# Screening crystals of three elements by effective electron mass

We searched 15 crystals of three elements for an effective electron mass of 0.848 mₑ within 0.070 mₑ, running BLYP in SIESTA on one candidate at a time.

From earlier calculations, the candidates had the following values of band gap:

| candidate | structure | band gap (eV) |
|---|---|---|
| Ga4GeO8 | C2/m | 1.46 |
| Zr4SeS7 | R3m | 0.44 |
| Li2AgBr3 | C2/m | 2.64 |
| KTaO3 | cubic perovskite | 1.98 |
| Al2BN3 | P6_3mc | 4.42 |
| Al4AsP3 | R3m | 1.70 |
| K3ScCl6 | Fm-3m | 3.87 |
| Li2AgH3 | C2/m | 1.27 |
| YTaO4 | P2/c | 3.93 |
| B3PN2 | Imm2 | 1.32 |
| ScInN2 | Cm | 1.23 |
| SiGeO4 | Cc | 3.95 |
| Sc2BN3 | P6_3mc | 1.98 |
| K2SiF6 | Fm-3m | 7.28 |
| Cs2HI | P4/mbm | 3.20 |

We relied on a trend seen earlier for crystals of three elements, where those with a larger band gap mostly also had a larger effective electron mass. The search began with Li2AgBr3, at 0.332 mₑ. Since the result was too low, we chose K3ScCl6, with a larger band gap of 3.87 eV. It gave 2.946 mₑ. A linear estimate from the last two results gave a band gap of about 2.88 eV. The closest remaining candidate was Cs2HI (3.20 eV), which gave 0.484 mₑ. The search ended without a match. Going by the results so far and the rule that guided the search, the wanted crystal should have had a band gap between 3.20 eV and 3.87 eV, but none of the untried candidates fell in that range. The closest result was that of Cs2HI, at 0.484 mₑ.